The aim is to identify, among 10 crystals that contain germanium, one whose band gap equals 1.43 eV within 0.06 eV. Each candidate is calculated separately in VASP using rVV10. Earlier calculations provide the formation energy for every candidate, as given in the following table.

```
candidate,formation energy (eV/atom)
Nb3GeSnC3 (P3m1),0.156
GeSnTe2 (Pmc2_1),-0.170
GePbSe3 (P3m1),-0.206
ScGe2SbTe5 (P3m1),-0.399
GeSnSb4Te8 (R-3m),-0.147
Si3Ge2 (R-3m),0.620
Si2GeSnC2 (P3m1),0.092
GeSn4C3 (P3m1),0.755
BaMoGeO6 (P312),-2.294
Ge4SnTe4S (R3m),-0.207
```

For crystals that contain germanium, previous results show a tendency for the band gap to be smaller where the formation energy is higher. This is used to guide the search.

Calculated first, GeSnSb4Te8 gives a band gap of 0.18 eV. This lies below the target. With its lower formation energy of -2.294 eV/atom, BaMoGeO6 is calculated next and gives 1.55 eV. With the value too high, ScGe2SbTe5 is chosen next for its higher formation energy of -0.399 eV/atom. The calculation returns 0.42 eV. The search ends here without a match. Judging by the results obtained so far and by the rule that guided the search, the crystal sought should have a formation energy between -2.294 eV/atom and -0.399 eV/atom, yet none of the candidates not yet computed falls within that interval. The closest value found was that of BaMoGeO6, at 1.55 eV.